The aim was to identify the share of Se replaced by S at which Sb2Se3 (single layer) has a lattice parameter a of 3.974 Å, within 0.007 Å. To this end, MACE-MPA-0 calculations were carried out with MACE. The search is limited to the values 0, 16.7, 66.7, 83.3 and 100 %, at which calculations can be performed.

At 16.7 %, a value of 4.080 Å was obtained.

The first result is above the target, so a second point at 83.3 % was calculated to find the direction of change. A value of 3.979 Å was obtained.

This is within the tolerance, and the search was therefore ended.